### Finding the thickness of a film with (11-20) faces that gives Al2SbP (R3m) a target minimum direct gap

At which thickness of a film with (11-20) faces does the minimum direct gap of Al2SbP (R3m) reach 1.137 eV, within 0.050 eV? Calculations with PBE in GPAW with local orbitals answer this. Calculations are available only at the following settings: 4.1, 8.3, 12.4 and 16.6 Å.

The search begins at 8.3 Å, with a result of 1.263 eV.

Since the result is too high and one run cannot tell the direction, a second run follows at 4.1 Å. It gives 1.935 eV.

That moved away from the target. A run on the other side, at 12.4 Å, gives 1.140 eV.

This lies within the tolerance of the target, so the search ends after three runs.